At which number of layers does InS (P6_3/mmc) have a minimum direct gap of 2.31 eV, within 0.05 eV? Calculations with HSE06 in VASP provide the answer. These calculations start from structures relaxed with PBE+D3(BJ), not with the method used for the properties themselves. We cannot choose the setting freely, because runs are possible only at 1, 2, 3 and 4 layers.

At 1 layer, the starting point, the result is 2.91 eV. Since the first run, made at the end of the range, gave a value that was too high, every setting that could lower it lies on the same side. We take 3 layers next and find 2.09 eV. Since the results at 1 layer and 3 layers bracket the target, we choose 2 layers, which lies between them, and obtain 2.34 eV. This is within the tolerance of the target, so the search ends here.